**A crystal with the wanted effective electron mass among crystals that contain aluminium**

Which of these 12 crystals that contain aluminium has an effective electron mass of 0.95 mₑ, within 0.04 mₑ? The effective electron mass is calculated with TPSS in VASP, one candidate at a time. The crystal structures were relaxed with r2SCAN before these calculations.

The minimum direct gap of every candidate is already known from earlier calculations:

```
candidate           minimum direct gap (eV)
ZrAl2PbO6 (P4/mmm)                     2.77
Al2In3Sb5 (C2)                         0.52
Al5InSb5As (Cm)                        0.74
ScAlIn2N4 (I-4m2)                      1.21
Al2Ga3Sb5 (C2)                         0.74
Sc2Al3InN6 (Cm)                        2.07
AlBO3 (R-3c)                           6.19
Sc3Al3Ga2P8 (Cmm2)                     0.97
HfAl2PbO6 (R32)                        3.24
Hf2NbAlO8 (I-4)                        3.34
LaMgAlO4 (I4mm)                        2.90
Al3InO6 (Cm)                           3.63
```

Since earlier results for crystals that contain aluminium show a larger minimum direct gap mostly going with a larger effective electron mass, the search follows that pattern when choosing candidates.

The first candidate is Sc3Al3Ga2P8, with an effective electron mass of 0.36 mₑ.

Since that is too low, we pick HfAl2PbO6, whose minimum direct gap is larger at 3.24 eV. Its result is 0.87 mₑ.

A linear estimate from the last two results points to a minimum direct gap of about 3.60 eV. The closest remaining candidate is Al3InO6, at 3.63 eV, and it gives 0.34 mₑ.

Al3InO6 didn't behave as the rule of thumb suggests, and the result drifted from the target. Other factors besides the minimum direct gap matter here, and we keep going. Since that is too low, we pick AlBO3, whose minimum direct gap is larger at 6.19 eV. Its result is 0.96 mₑ.

This crystal is the one we were after, and the search ends.